Using PBEsol in Quantum ESPRESSO, we look for the share of S replaced by Se that brings the mean nearest-neighbour distance of TaCu3S4 (P-43m) to 2.314 Å, within 0.003 Å. What we have to work with is a fixed set of settings, namely 0, 25, 50, 75 and 100 %.

Our opening run at 25 % yields 2.324 Å. That's above the target. Since one run can't tell us the direction, we add a run at 0 %, which gives 2.316 Å. That is within the tolerance of the target, so the search stops here.